The search covers 11 crystals of two elements, with the aim of finding a minimum optical phonon frequency of 89 cm⁻¹ (tolerance 5 cm⁻¹). Candidates were calculated one after another with PBE in CP2K. Earlier calculations give the following values of the volume per atom for the candidates.

| candidate | structure | volume per atom (Å³) |
|---|---|---|
| NiCu2 | fluorite | 13.878 |
| NbCo3 | Cu3Au type | 12.068 |
| HgTe | P3_221 | 33.485 |
| RuSi | P2_13 | 13.337 |
| ZnAl | WC type | 16.130 |
| SiGe | Cm | 22.053 |
| TiMo2 | I4/mmm | 15.931 |
| PdS | P4_2/mmc | 19.524 |
| IrTe2 | CdI2 type | 26.074 |
| GeO2 | Pa-3 | 9.213 |
| Al2Au | antifluorite | 18.418 |

The choice of candidates relied on earlier results for crystals of two elements, in which the minimum optical phonon frequency is mostly lower where the volume per atom is larger.

First, PdS was calculated. The result is 108 cm⁻¹.

Too high. Moving to a larger volume per atom, the next candidate is SiGe (22.053 Å³), which yields 91 cm⁻¹.

The result matches the target of 89 cm⁻¹ within the tolerance, so this is the crystal sought.